Among 11 crystals of space group Cm, we look for a volume per atom of 25.47 Å³ within 0.60 Å³, computing each candidate with MACE-MPA-0+D3(BJ) in MACE 0.3.16. For each candidate we already know the mean atomic mass, given below:

| candidate | mean atomic mass (u) |
|---|---|
| Bi5SbTe2S7 | 109.75 |
| W3Se5S | 108.71 |
| AlGaIn2Se6 | 80.02 |
| Ga6Sb3As2P | 80.37 |
| Ga2In2Te2SeS | 91.91 |
| HfGe5N4O6 | 43.35 |
| NbVO5 | 31.98 |
| W3MoTe4Se4 | 122.81 |
| Al5InAs6 | 58.27 |
| Al3GaSbAs3 | 62.15 |
| GeSn3O8 | 46.40 |

The choice follows a trend seen in earlier results for crystals of space group Cm. Those with a higher mean atomic mass mostly also have a larger volume per atom.

We begin with Al5InAs6 and find 23.57 Å³. Too low. Next comes Al3GaSbAs3, with a higher mean atomic mass of 62.15 u. We obtain 24.00 Å³. To raise the result, we pick AlGaIn2Se6, whose mean atomic mass is higher at 80.02 u. The calculation gives 24.27 Å³. The result lies below the target. We move to a higher mean atomic mass and choose Ga6Sb3As2P (80.37 u), which yields 25.23 Å³. That is within the tolerance, so the search has found its crystal.